## Screening crystals of space group P-4m2 that contain ruthenium by elastic constant C44

Which of 13 crystals of space group P-4m2 that contain ruthenium has an elastic constant C44 of 126.13 GPa, to within 5.00 GPa? We calculate the elastic constant C44 one candidate at a time with PET-OMat-S in UPET 0.3.1.

For each candidate the formation energy is already known from earlier calculations:

| candidate | formation energy (eV/atom) |
|---|---|
| MnCo2Ni4Ru | 0.0381 |
| Nb2Co3Ru3 | −0.1198 |
| Sc2Fe3Ru3C2 | −0.2280 |
| Sc2Pd3Ru3C2 | −0.2723 |
| FeNi3PtRu3 | 0.0703 |
| Ce2FeRuSi2 | −0.6586 |
| La2CuRuSb4 | −0.6270 |
| Co3Ni3Ru2 | 0.1553 |
| NiPd2RuGe2 | −0.3162 |
| Y2FeRuSi2 | −0.7157 |
| FeCo3Ni3Ru | 0.0519 |
| Sc2Co3Ru3C2 | −0.2909 |
| Lu2FeRuSi2 | −0.7059 |

For crystals of space group P-4m2 that contain ruthenium, earlier results suggest that the formation energy and the elastic constant C44 tend to rise together. That helps in choosing which candidate to try.

The first candidate is NiPd2RuGe2, and its elastic constant C44 comes out as 26.65 GPa.

Too low, so we pick a higher formation energy. For Co3Ni3Ru2, with 0.1553 eV/atom, we get 135.31 GPa.

From the last two results, a linear estimate suggests a formation energy of about 0.1155 eV/atom. We take FeNi3PtRu3, the nearest remaining crystal at 0.0703 eV/atom, and get 144.65 GPa.

The result for FeNi3PtRu3 moved away from the target, against the rule of thumb. So the formation energy is not all that counts. We continue the search. Since the value is too high, we move to MnCo2Ni4Ru, which has a lower formation energy (0.0381 eV/atom). The result is 123.52 GPa.

So this is the crystal that matches the target of 126.13 GPa, and the search ends.